## Solving for the pressure at which TaNbC2 (P-6) reaches a target density

The question is at which pressure the density of TaNbC2 (P-6) reaches 10.416 g/cm³. A tolerance of 0.020 g/cm³ is allowed. Calculations with PBE in GPAW answer it. The available settings are 0, 2.5, 5, 7.5 and 10 GPa. No others can be used.

A run at 10 GPa comes first. It returns 10.523 g/cm³. The value so far is too high. We know that pressure raises the density. The next setting is therefore 7.5 GPa. It gives 10.427 g/cm³. This matches the target of 10.416 g/cm³ within the tolerance. The search ends after two runs.